Runs with r2SCAN in VASP 6.6.1 are used to find the share of As replaced by Sb at which Ga2AsP (Pm) reaches a mean nearest-neighbour distance of 2.3850 Å. A deviation of up to 0.0030 Å is accepted. The settings available for runs are 0, 33.3, 66.7 and 100 %, and no others.

We start at 33.3 %. The result is 2.3977 Å. The value is above the target. The direction is not yet known, so a second run follows at 100 %. It gives 2.4360 Å.

The last two runs, joined by a straight line, hit the target near 11 %. The closest available setting is 0 %, which gives 2.3831 Å. This result meets the target. The search stops after three runs.

All runs described above are listed here in order.

```
share replaced (%)  mean nearest-neighbour distance (Å)
33.3                                             2.3977
100                                              2.4360
0                                                2.3831
```